# Search among crystals that contain hafnium for a target longitudinal speed of sound

The aim of this search is a longitudinal speed of sound of 6.32 km/s within 0.10 km/s among 10 crystals that contain hafnium. The longitudinal speed of sound of each candidate was calculated individually with SevenNet-0 in SevenNet.

Each candidate's mean nearest-neighbour distance was already available from earlier calculations. I list them here.

\begin{tabular}{lr}
\hline
candidate & mean nearest-neighbour distance (Å) \\
\hline
ZrHf5N2 (C2) & 2.2453 \\
HfVMnOs (F-43m) & 2.6869 \\
HfCoNiSi2 (I-4m2) & 2.3770 \\
ZrHfSiGeO8 (Imm2) & 1.8796 \\
HfFePb (P-62m) & 2.7451 \\
HfGeO4 (P4/nbm) & 1.8740 \\
CaHf2PbO6 (Amm2) & 2.1279 \\
HfTiPb2O6 (P4mm) & 2.0611 \\
ZrHf3N4 (P-6m2) & 2.2716 \\
HfMo3N4 (P2/m) & 2.1888 \\
\hline
\end{tabular}

In earlier results for crystals that contain hafnium, the ones whose mean nearest-neighbour distance is larger mostly have a longitudinal speed of sound that is lower. This trend, which I apply only within crystals that contain hafnium, guided the choice.

The longitudinal speed of sound of HfFePb, the first candidate, is 3.33 km/s. Because this is too low, I picked CaHf2PbO6 next, with a smaller mean nearest-neighbour distance (2.1279 Å). The calculation yields 4.99 km/s. To raise the result, I turned to HfGeO4, which has a smaller mean nearest-neighbour distance of 1.8740 Å. Its result is 6.28 km/s. The search therefore ends here, with this crystal as the one sought.